# Tuning the band gap of MgZnH4O4 (P2/m) by biaxial strain in the (100) plane

The aim is to determine at which biaxial strain in the (100) plane the band gap of MgZnH4O4 (P2/m) reaches 3.36 eV, within 0.01 eV. This is addressed with calculations at the PBE+D3(BJ) level in Quantum ESPRESSO 7.5. Calculations are available only at -2.4, -1.2, 0, +1.2 and +2.4 %.

The first run, at 0 %, gives 3.22 eV.

The value is too low, and one run alone does not indicate the direction of change. A second run at -1.2 % is therefore made, giving 3.29 eV.

A straight line through the last two runs reaches the target at about -2.4 %. The nearest available setting lies at -2.4 %, where the result is 3.36 eV.

With this result inside the tolerance, the search is complete after three runs.